We determine, with PBEsol calculations in GPAW 26.7.0, the biaxial strain in the (001) plane that brings the mean nearest-neighbour distance of LiPtSi (half-Heusler) to 2.4684 Å within 0.0010 Å. The available settings are limited to 0, +1, +2 and +3 %.

The first run, at 0 %, gives 2.4638 Å. The value so far is too low. Since stretching a crystal usually moves its atoms apart, the next setting is +1 %, which gives 2.4689 Å. The target value 2.4684 Å is reached within the tolerance, which ends the search.